To find at which pressure the volume per atom of ZrZnAl2N4 (Pm) comes to 11.562 Å³, within 0.030 Å³, we ran calculations with PBEsol in VASP. Runs are possible at 0, 3, 6 and 9 GPa and at no other setting.

The search begins at 3 GPa. The result is 11.743 Å³.
The value so far is too high. Since pressure lowers the volume per atom, the next run moves to 9 GPa, which gives 11.388 Å³.
The straight line through the last two points crosses the target at about 6.1 GPa. Running at 6 GPa, the closest available setting, gives 11.559 Å³.
That is within the accepted range of the target, so the search finishes here.

A complete record of the runs, kept in the order in which they were made, is given below.

| pressure (GPa) | volume per atom (Å³) |
|---|---|
| 3 | 11.743 |
| 9 | 11.388 |
| 6 | 11.559 |